Finding the pressure that gives SrZrSe3 (P6_3/mmc) the wanted change in volume per atom

This entry tracks the search for the pressure that brings the change in volume per atom of SrZrSe3 (P6_3/mmc) to -1.3 %, within 0.2 %, using PET-OMat-S calculations in UPET. The available runs cover 0.5, 1, 1.5 and 2 GPa, and nothing in between or beyond.

A first calculation at 1 GPa comes out at -2.5 %. This is too low. A single run can't tell us which way to move, so the next run is at 2 GPa, giving -4.6 %.

A linear estimate from the last two runs points to about 0.43 GPa. We use 0.5 GPa, the closest setting available, and get -1.3 %. That meets the target: at 0.5 GPa the value is -1.3 %, after three runs.